For a set of 12 crystals of space group P4_2/mnm that contain fluorine, a candidate with a lattice parameter a of 5.052 Å, within 0.020 Å, was sought. The calculations were performed with VASP and PBE+U, one candidate at a time.

The following table gives the known mean atomic mass for each candidate.

<table>
<tr><th>candidate</th><th>mean atomic mass (u)</th></tr>
<tr><td>Li2CrF6</td><td>20</td></tr>
<tr><td>Na2VF6</td><td>23</td></tr>
<tr><td>Zn2FeF6</td><td>33</td></tr>
<tr><td>NiCu2F6</td><td>33</td></tr>
<tr><td>Co2AgF6</td><td>38</td></tr>
<tr><td>MnTl2F6</td><td>64</td></tr>
<tr><td>NaFe2F6</td><td>28</td></tr>
<tr><td>NiHg2F6</td><td>64</td></tr>
<tr><td>Mg2NiF6</td><td>25</td></tr>
<tr><td>MnAu2F6</td><td>63</td></tr>
<tr><td>TlNi2F6</td><td>48</td></tr>
<tr><td>FeCu2F6</td><td>33</td></tr>
</table>

Candidates were selected with the help of earlier results for crystals of space group P4_2/mnm that contain fluorine, which show that a higher mean atomic mass mostly coincides with a larger lattice parameter a.

A value of 4.694 Å was obtained for the first candidate, Mg2NiF6. The value being below the target, the next candidate was TlNi2F6, which has a higher mean atomic mass (48 u). It gave 5.017 Å. A crystal with a higher mean atomic mass was required, since the result was too low. For MnTl2F6, with 64 u, the calculation yielded 5.449 Å. Since the value exceeded the target, MnAu2F6, with a lower mean atomic mass of 63 u, was calculated next, yielding 5.034 Å. This crystal is therefore the one that was sought, and the search was ended.